Worked example: a target band gap among crystals that contain aluminium

Find, among 12 crystals that contain aluminium, one with a band gap of 1.50 eV within 0.06 eV. Each candidate is calculated in turn with PBEsol in ABINIT 10.8.3. The geometries come from an earlier relaxation with another method, PBE.

Each candidate's mean atomic mass is available from the start:

```
candidate,structure,mean atomic mass (u)
AlGaIn2N4,Cm,47.80
GaAlAs2,R3m,61.64
Sc2AlGaIn2N6,Pm,41.69
Al2AsN,P3m1,35.72
Be2AlN2Cl,P-6m2,18.08
Ti3Ta3Al2C4,P-3m1,65.70
Al4Sb2AsP,P-42m,57.17
AlIn4AsP4,Imm2,68.51
Al5GaIn2N8,P3m1,34.15
Al2BiAs,P3m1,84.47
Y2Al5BN8,P3m1,27.22
Al3AsP2,P3m1,36.30
```

Guide: in earlier results for crystals that contain aluminium, the band gap is mostly smaller where the mean atomic mass is higher. The first candidate is GaAlAs2, with a band gap of 0.59 eV. Too low, so the next pick has a lower mean atomic mass: Y2Al5BN8, 27.22 u, giving 1.54 eV. The search ends here: this crystal is the one sought, after two runs.